The target is a band gap of 3.5 eV within 0.1 eV. Candidates are 9 crystals of space group Imma, calculated successively with LDA in CP2K 2026.2. From earlier calculations, the candidates have the following formation energies:

```
candidate  formation energy (eV/atom)
Ge2SnN4                       −0.2168
MgGaInO4                      −2.1963
Sn4Se3S                       −0.4522
Pb4Se3S                       −0.5769
Ge4Se3S                       −0.2391
LaYI2O2                       −3.1469
MgZnGeS4                      −0.7227
CdTiO3                        −2.5170
TiHgO3                        −2.1770
```

Earlier results for crystals of space group Imma show that a higher formation energy mostly goes with a smaller band gap, which guides the choice. We start with Pb4Se3S, whose band gap comes out as 0.0 eV. This is too low, so a crystal with a lower formation energy follows: LaYI2O2 (−3.1469 eV/atom), giving 3.5 eV. After two runs, LaYI2O2 gives 3.5 eV and meets the target.